**The density of crystals that contain tungsten and a search for a chosen value**

We are looking for a crystal among 10 crystals that contain tungsten whose density is 12.3 g/cm³ to within 0.2 g/cm³. The density is calculated for one candidate after another, using PBE in VASP 6.6.1.

The table below gives the known mean atomic mass of each candidate.

```
candidate	structure	mean atomic mass (u)
PdW2Si5	P4/mmm	76.82
BaW2	cubic Laves	168.34
WSi2C3	P-6m2	46.01
RbWF3	cubic perovskite	65.26
WF3	P4mm	60.21
NaSrYWO6	F-43m	47.94
WSi2	I4/mmm	80.00
W3Ge2	Pm-3m	139.36
WMo2Ge6	Fmmm	90.17
W2Cl3	P-6m2	94.81
```

Earlier results for crystals that contain tungsten show that those with a higher mean atomic mass mostly have a higher density. We used this to guide our choice of candidates.

The first candidate is NaSrYWO6, and its density comes out as 5.6 g/cm³. We need to bring the value up, so the next crystal should have a higher mean atomic mass. We pick W3Ge2 (139.36 u) and get 11.8 g/cm³. That is too low. The next candidate should have a higher mean atomic mass, so we choose BaW2, with 168.34 u, and obtain 12.4 g/cm³. That matches the target of 12.3 g/cm³, and so this crystal is the one sought. The search took three runs in total.